The question is which of 14 crystals of space group Pm-3m that contain nitrogen has a shear modulus of 103 GPa, within 4 GPa. The shear modulus is calculated with PBE in VASP, one candidate at a time. Earlier calculations give the formation energy for each candidate, as shown below.

| candidate | formation energy (eV/atom) |
|---|---|
| Nb4C3N | -0.728 |
| Ga3InN4 | 0.180 |
| ZrHf3N4 | -1.751 |
| Hf4C3N | -1.256 |
| Ti3GaN4 | -1.185 |
| Nb4CN3 | -0.907 |
| ZrIn3N4 | -0.073 |
| V3InN4 | -0.349 |
| Ti4CN3 | -1.553 |
| Zr3HfN4 | -1.756 |
| TiGa3N4 | -0.302 |
| Nb3MoN4 | -0.775 |
| TlMo3N | 0.135 |
| Ti3NbN4 | -1.552 |

Among crystals of space group Pm-3m that contain nitrogen, a higher formation energy has in earlier results mostly gone with a lower shear modulus, which served as a guide in choosing the next candidate. For Ti3NbN4, the first crystal calculated, the shear modulus is 189 GPa. As the value is above the target, ZrIn3N4 is chosen next for its higher formation energy of -0.073 eV/atom, and it gives 65 GPa. A straight line through the last two results puts the target at a formation energy of about -0.526 eV/atom. Of the remaining candidates, V3InN4 comes closest with -0.349 eV/atom, and it gives 114 GPa. Drawing a straight line through the last two points suggests a formation energy of roughly -0.287 eV/atom, and TiGa3N4, at -0.302 eV/atom, is the closest candidate left. Its value is 105 GPa. After four runs, TiGa3N4 gives 105 GPa, which satisfies the target.